## Choosing the biaxial strain in the (110) plane at which SiGe2 (I-4m2) attains a required volume per atom

This section looks for the biaxial strain in the (110) plane at which the volume per atom of SiGe2 (I-4m2) comes to 22.09 Å³ (to within 0.06 Å³). The calculations use rev-vdW-DF2 in CP2K. A run may be requested at -2, -1, 0, +1 and +2 %, but not at any other setting.

At +1 %, the starting point, the result is 22.96 Å³. As things stand the result is too high. We know that stretching a crystal usually gives it more volume, and this points towards 0 %. That setting gives 22.67 Å³. A linear estimate from the last two runs puts the target at roughly −2.0 %. We therefore run at −2 %, the closest available setting, and obtain 22.07 Å³. That is close enough to the target to count, and the search ends here.